Candidates: 13 point defects in crystals that contain magnesium. The defect formation energy of each is calculated in turn with PBEsol in Quantum ESPRESSO until one reaches 5.994 eV within 0.200 eV.

Outward shift of the neighbours for each candidate, from earlier calculations:

| candidate | crystal structure | defect | mean outward shift of neighbours (Å) |
|---|---|---|---|
| CaLi4MgSi2 | R3m | Li vacancy (next to 4 Li, 3 Mg and 3 Si), cell of 31 atoms | −0.3 |
| MgZnO2 | P-6m2 | Zn-on-Mg antisite, cell of 32 atoms | 0.0 |
| CaMgO2 | R-3m | O vacancy, cell of 27 atoms | 0.0 |
| Mg2ZnO3 | P-3m1 | Zn vacancy, +3% biaxial strain in the (0001) plane, cell of 23 atoms | 0.1 |
| MgZn2Cd3O6 | P3m1 | O vacancy (site 3 of 6), cell of 35 atoms | −0.3 |
| MgZn3O4 | Pm-3m | Zn vacancy, cell of 31 atoms | 0.1 |
| Mg | fcc | Mg vacancy, cell of 26 atoms | 0.0 |
| MgSiN2 | I-42d | Mg vacancy, cell of 31 atoms | 0.2 |
| MgTiO3 | C2/m | O vacancy (3-fold site), cell of 29 atoms | 0.2 |
| MgZnCdO3 | P3m1 | Zn vacancy, cell of 23 atoms | 0.1 |
| Mg3ZnO4 | R-3m | Zn vacancy, cell of 31 atoms | 0.1 |
| MgCO3 | R-3c | Mg vacancy, cell of 39 atoms | 0.1 |
| MgZn2CdO4 | P3m1 | O vacancy (next to 4 Zn), cell of 31 atoms | −0.1 |

Earlier results for point defects in crystals that contain magnesium show that a larger outward shift of the neighbours mostly goes with a higher defect formation energy. This guides the choice among point defects in crystals that contain magnesium. Candidate 1: the O vacancy in MgZn2Cd3O6. Result: 2.160 eV. Since the value falls short of the target, the Zn-on-Mg antisite in MgZnO2 is chosen next for its larger outward shift of the neighbours of 0.0 Å. Result: 2.673 eV. To raise the value, a crystal with a larger outward shift of the neighbours is taken: the Mg vacancy in MgSiN2, at 0.2 Å. Its result is 5.917 eV. This crystal is the one sought. The search is complete.